**Target density for ZrHfO4 (P-4m2): a search over the biaxial strain in the (001) plane**

At which biaxial strain in the (001) plane does the density of ZrHfO4 (P-4m2) come to 7.824 g/cm³, within 0.020 g/cm³? I answered this with calculations using PBE in Quantum ESPRESSO. Only -1, 0, +1 and +2 % can be used as settings.

A first run at 0 % results in 8.074 g/cm³. At this point the result was too high. It is known that stretching a crystal usually lowers its density, so the next run used +1 % and gave 7.946 g/cm³.

Drawing a straight line through the two most recent results puts the target at roughly +2.0 %. The nearest setting I can use is +2 %. It gives 7.817 g/cm³. This falls within the tolerance, which ends the search after three runs.

The following table gives the complete sequence of runs described above.

| strain (%) | density (g/cm³) |
|---|---|
| 0 | 8.074 |
| 1 | 7.946 |
| 2 | 7.817 |